## Which of the zirconium-doped crystals that contain germanium comes closest to the wanted substitution energy

This search runs through 10 zirconium-doped crystals that contain germanium to find a substitution energy of -0.357 eV, allowing 0.050 eV. Calculations with MACE-MPA-0 in MACE are done for one crystal at a time. The table lists the change in volume per atom of each candidate, taken from earlier calculations.

```
candidate   crystal structure                      defect  change in volume (%)
CaBe2Ge2               P4/nmm  Zr-doped, cell of 40 atoms                -1.478
Sc2Au2GeSn              P-4m2  Zr-doped, cell of 24 atoms                 0.208
Ta3SiGe5                   C2  Zr-doped, cell of 27 atoms                 1.163
LaPd2Ge2               I4/mmm  Zr-doped, cell of 25 atoms                -2.974
Sc5Ge3               P6_3/mcm  Zr-doped, cell of 32 atoms                -0.256
WMoSi2Ge2                Amm2  Zr-doped, cell of 36 atoms                 1.392
HfTi3Si3Ge                 Pm  Zr-doped, cell of 32 atoms                 1.112
Nb3Ge                   Pm-3n  Zr-doped, cell of 32 atoms                 0.950
Hf2SiGeO8                 I-4  Zr-doped, cell of 24 atoms                 0.803
HfTiSi2Ge2               F222  Zr-doped, cell of 36 atoms                 0.995
```

The choice is guided by earlier results for zirconium-doped crystals that contain germanium. In these, a larger change in volume per atom mostly accompanies a lower substitution energy. Zr-doped Hf2SiGeO8 is calculated first and gives a substitution energy of 0.534 eV. The value lies above the target. Next comes Zr-doped WMoSi2Ge2, which has a larger change in volume per atom, namely 1.392 %, and gives -0.389 eV. Zr-doped WMoSi2Ge2 gives -0.389 eV and satisfies the requirement. In total, two runs were made.